Crystals of space group Pmm2: search by maximum zone-centre phonon frequency without LO shift

Among 13 crystals of space group Pmm2, we look for a maximum zone-centre phonon frequency without LO shift of 276.7 cm⁻¹, within 20.0 cm⁻¹. One candidate at a time, PET-OMat-S calculations in UPET give the maximum zone-centre phonon frequency without LO shift.

The following table gives the volume per atom of the candidates, taken from earlier calculations.

```json
[
  {"candidate": "MnFe2Ni4Pt", "volume per atom (Å³)": 12.07},
  {"candidate": "Zr2HfTiN4", "volume per atom (Å³)": 11.43},
  {"candidate": "AlNi2Cu", "volume per atom (Å³)": 11.67},
  {"candidate": "ZrTa3Si4", "volume per atom (Å³)": 16.68},
  {"candidate": "CuAgSnBi", "volume per atom (Å³)": 23.06},
  {"candidate": "TiNb3N4", "volume per atom (Å³)": 10.63},
  {"candidate": "TaNbN2", "volume per atom (Å³)": 11.03},
  {"candidate": "Ni2Pt2WMo3", "volume per atom (Å³)": 14.42},
  {"candidate": "CoPtSiGe", "volume per atom (Å³)": 13.90},
  {"candidate": "Co7PdSi4", "volume per atom (Å³)": 11.34},
  {"candidate": "Ga4SbAs2P", "volume per atom (Å³)": 24.46},
  {"candidate": "BaCaAsI", "volume per atom (Å³)": 48.92},
  {"candidate": "NiCu4Ag3", "volume per atom (Å³)": 13.89}
]
```

Among crystals of space group Pmm2, a larger volume per atom mostly goes with a lower maximum zone-centre phonon frequency without LO shift, according to earlier results. This guides which candidate we try. First comes NiCu4Ag3, with a result of 215.5 cm⁻¹. The value falls short, and TiNb3N4 (volume per atom 10.63 Å³, which is smaller) comes next, giving 665.1 cm⁻¹. The result is too high. Next comes MnFe2Ni4Pt, whose volume per atom is larger at 12.07 Å³, and it yields 270.5 cm⁻¹. This is the crystal we look for, and no further candidates are needed.